The question was which of 12 crystals of space group C2 has a mean nearest-neighbour distance of 1.73 Å, to within 0.04 Å. I calculated the mean nearest-neighbour distance for one candidate at a time with SevenNet-l3i5 in SevenNet 0.13.0. The mean atomic mass of each candidate, which was already available, is shown in the table that follows.

```
candidate	mean atomic mass (u)
Zr2HfTiS4O4	50
MgZnHg2Se4	101
TiTaSi2Ge2	72
Li4YSbO6	28
Na4IrRuO6	40
Ga2In3P5	64
SiGe3O8	31
Zn4Si3GeAs8	64
TiMoN	53
NaLiTaNbO6	40
Li6TaNbO16	24
Zr3Ge3N8	43
```

Among crystals of space group C2, a higher mean atomic mass usually goes with a larger mean nearest-neighbour distance, at least in earlier results. That steered which candidates I picked.

The search began with Zn4Si3GeAs8, giving 2.40 Å.

Too high, so I moved to a crystal with a lower mean atomic mass, namely Li6TaNbO16 (24 u), which gave 1.71 Å.

With 1.71 Å, Li6TaNbO16 is within range of 1.73 Å, which ended the search after two runs.